### Finding the pressure at which Cd3Hg3Te5S (Pmmm) reaches a given volume per atom

The question is this. At which pressure does the volume per atom of Cd3Hg3Te5S (Pmmm) reach 26.27 Å³, within 0.10 Å³? Calculations with r2SCAN in the unnamed plane-wave code will answer it. The choice of setting is limited. A run can be made at 0, 1.5, 3 and 6 GPa only.

The search starts at 0 GPa, which gives 26.94 Å³.

The current value is too high. We recall that pressure lowers the volume per atom. This points to 3 GPa as the next setting, and the calculation gives 25.69 Å³.

On a linear estimate, the target lies at about 1.6 GPa. The nearest setting we can use is 1.5 GPa. There the value is 26.27 Å³.

This is within the tolerance. No further run is needed.